Finding the biaxial strain in the (001) plane that gives Ta2O5 (Pmmn) a chosen volume per atom

For Ta2O5 (Pmmn), we look for the biaxial strain in the (001) plane that gives a volume per atom of 14.2 Å³ within 0.1 Å³. The volume per atom is calculated with PBEsol, using VASP 6.6.1. The available settings are -2.4, -1.2, 0, +1.2 and +2.4 %. Values between them cannot be run.

Run 1 is at 0 % and gives 13.8 Å³. The next run uses +2.4 % and gives 14.5 Å³. This choice follows from two facts: the value so far is too low, and stretching a crystal usually gives it more volume.

The linear estimate from the last two runs is about +1.4 %. At +1.2 %, the nearest available setting, the result is 14.1 Å³. This is within the tolerance, so the search ends.